We search 13 crystals of space group P-3m1 for a formation energy of -3.501 eV/atom, allowing 0.050 eV/atom. The candidates are calculated one after another with r2SCAN+rVV10, using VASP 6.6.1.

From earlier calculations we know the volume per atom of each candidate. These values are collected below.

| candidate | volume per atom (Å³) |
|---|---|
| ZrPtSe4 | 23.579 |
| Ge2Sb2Te5 | 30.082 |
| GeSnSe4 | 24.687 |
| Ce2TiO6 | 11.920 |
| In4GeTe7 | 30.605 |
| GaAuTe2 | 24.549 |
| K2PtC2 | 23.287 |
| Rb2PtC2 | 25.746 |
| Pb3Te2Se | 32.447 |
| VPtS4 | 18.462 |
| BeS | 15.809 |
| TiTaS4 | 19.314 |
| PtTeSe | 23.060 |

The choice is guided by earlier results for crystals of space group P-3m1, in which a larger volume per atom mostly comes with a higher formation energy.

We begin with GeSnSe4. Its formation energy comes out as -0.284 eV/atom. The result is above the target. We therefore turn to a crystal with a smaller volume per atom, namely Ce2TiO6 (11.920 Å³), and obtain -3.530 eV/atom. Since this result lies within the tolerance, this crystal is the one sought.